The strain along [100] under uniaxial stress at which Ga2In6Te7S (Amm2) reaches the wanted uniaxial stress

We looked for the strain along [100] under uniaxial stress that brings the uniaxial stress of Ga2In6Te7S (Amm2) to 0.5 GPa, with a tolerance of 0.1 GPa, using PBE in VASP 6.6.1. The runs were limited to -2, -1, +1 and +2 %, so no other settings were available to us.

The first run, at −2 %, gives −1.0 GPa. Since more stretching needs more tensile stress and our value was too low, it made sense to try −1 % next. That run gave −0.5 GPa. Following a straight line through the two latest points, the target should be at roughly +1.0 %. At +1 %, the closest setting available, we get 0.5 GPa. That is within the tolerance, so the search stops here.